## The strain along [001] under uniaxial stress required for a given band gap of AlInO3 (C2/m)

This entry determines the strain along [001] under uniaxial stress at which AlInO3 (C2/m) attains a band gap of 2.22 eV, within a tolerance of 0.01 eV. The calculations use WC and were run in SIESTA 5.4.2. Before these calculations, the structures were relaxed with a different method, PBEsol. It should be understood that results can be obtained solely at 0, +1.5, +3 and +4.5 %.

The search begins at 0 %, where the value obtained is 2.38 eV. A value that is too high at the extreme setting used first confines the search to one side. Accordingly, the next run is made at +3 % and gives 2.22 eV. It agrees with the target of 2.22 eV within the tolerance, which concludes the search.